### Finding the biaxial strain in the (001) plane that gives ZrCu (Cm) a chosen volume per atom

Which biaxial strain in the (001) plane yields a volume per atom of 16.76 Å³ (within 0.01 Å³) for ZrCu (Cm)? We answer with PBEsol calculations in GPAW 26.7.0. Only -1, -0.5, 0, +0.5 and +1 % are available as settings for the runs.

The search begins at 0 %, which gives 16.88 Å³.

The current result is too high. We use the fact that stretching a crystal usually gives it more volume and choose -1 % as the next setting. This run gives 16.76 Å³. The result meets the target 16.76 Å³ within the tolerance, and we stop here after two runs.